Screening crystals that contain barium for a target formation energy

Which of 9 crystals that contain barium has a formation energy of −2.5924 eV/atom, within 0.0500 eV/atom? The formation energy is calculated with r2SCAN in VASP, one candidate at a time.

Listed below is the mean nearest-neighbour distance for each candidate, taken from earlier calculations.

| candidate | mean nearest-neighbour distance (Å) |
|---|---|
| BaAgF6 (R-3m) | 2.09 |
| Ba4Sb3 (I-43d) | 3.52 |
| BaSrHfSnO6 (R-3m) | 2.22 |
| BaSrNbAlO6 (F-43m) | 2.12 |
| BaMoO3 (cubic perovskite) | 2.19 |
| Ba2CdS3 (Pnma) | 2.76 |
| Ba2MgO3 (P-3m1) | 2.52 |
| BaSn2PbO6 (Amm2) | 2.17 |
| BaSn2PbO6 (P4/mmm) | 2.22 |

Guiding the choice is a trend from earlier results for crystals that contain barium: those with a larger mean nearest-neighbour distance mostly have a higher formation energy. The first candidate is BaMoO3, and its formation energy comes out as −2.6635 eV/atom. Since the result falls short of the target, BaSrHfSnO6 follows, with a larger mean nearest-neighbour distance of 2.22 Å, and yields −3.1223 eV/atom. Against expectation, BaSrHfSnO6 lands further from the target. Clearly mean nearest-neighbour distance alone does not decide, and the search continues. Since the result falls short of the target, Ba2MgO3 follows, with a larger mean nearest-neighbour distance of 2.52 Å, and yields −2.5691 eV/atom. That matches the target of −2.5924 eV/atom, so this is the crystal the search was looking for. Total: three runs.